The question is which of 9 crystals of space group P4/nmm has a maximum zone-centre phonon frequency without LO shift of 183 cm⁻¹, within 10 cm⁻¹. We calculate the maximum zone-centre phonon frequency without LO shift one candidate at a time with r2SCAN+rVV10 in the unnamed plane-wave code. Here is the volume per atom of each candidate, taken from earlier calculations:

```
candidate  volume per atom (Å³)
PbS                       25.86
Pb2SeS                    27.62
PbSe                      28.37
PbO                       19.83
TiAg                      16.89
ZnO                       13.12
SnO                       17.15
Cd2SeS                    21.33
PbSO                      17.25
```

Earlier results for crystals of space group P4/nmm show that a larger volume per atom mostly goes with a lower maximum zone-centre phonon frequency without LO shift. We use that to guide the choice. First up is SnO, with a maximum zone-centre phonon frequency without LO shift of 480 cm⁻¹. The result is above target, so a larger volume per atom is called for. PbS has 25.86 Å³ and comes out at 175 cm⁻¹. This crystal fits the requirement, which wraps up the search after two runs.